At which biaxial strain in the (0001) plane does the band gap of GaSe (P-6m2) come to 0.9 eV, to within 0.1 eV? This question is addressed through GLLB-SC calculations carried out in GPAW. Before the present calculations, PBE+D3(BJ) had been used to relax the crystal structures. Calculations can be carried out only at the following settings: 0, +1, +2 and +3 %.

The initial run was made at 0 % and produced 1.5 eV. The first run used the setting at one end of the range, and its value came out too high. That leaves only the settings on one side, so +1 % is tried next. It gives 1.2 eV. A linear estimate from the last two results places the target at about +2.0 %. The run was made at +2 %, the closest setting available, and yielded 0.9 eV. This value agrees with the target of 0.9 eV within the tolerance, and the search ends here.